The task is to find the share of Ti replaced by V at which the basal-plane product of resistivity and mean free path of TiFe (CsCl type) reaches 4.9 ×10⁻¹⁶ Ω m², within 0.7 ×10⁻¹⁶ Ω m². PBEsol calculations in VASP 6.6.1 provide the answer. We can run calculations only at 0, 33.3, 66.7 and 100 %.

The search begins at 0 %, which gives 19.3 ×10⁻¹⁶ Ω m². The search opens at the extreme end of the range, and the result there is too high. That leaves settings on one side only. We run 33.3 % next and obtain 10.1 ×10⁻¹⁶ Ω m². A linear estimate from the last two results points to roughly 52 %, so the next run goes to 66.7 %, the closest available setting, and returns 8.6 ×10⁻¹⁶ Ω m². That moves toward the target but falls short, so we continue to 100 % and get 5.3 ×10⁻¹⁶ Ω m². That meets the target of 4.9 ×10⁻¹⁶ Ω m² within the tolerance, and the search stops.